For Sr2NbRuO6 (I4/m) we ask which biaxial strain in the (001) plane gives a volume per atom of 12.656 Å³ within 0.020 Å³. The answer comes from a series of r2SCAN calculations carried out in VASP. Keep in mind that runs are possible only at -1.6, -0.8, 0, +0.8 and +1.6 %.

We start at 0 % and obtain 12.597 Å³.
The value so far is too low. Since stretching a crystal usually gives it more volume, the next run uses +0.8 %, which gives 12.696 Å³.
No available setting meets the target. The neighbouring settings 0 % and +0.8 % bracket 12.656 Å³, yet neither result is within the tolerance. We keep +0.8 % as the closest, with 12.696 Å³, and note that a straight line between the two results crosses 12.656 Å³ at about +0.48 %.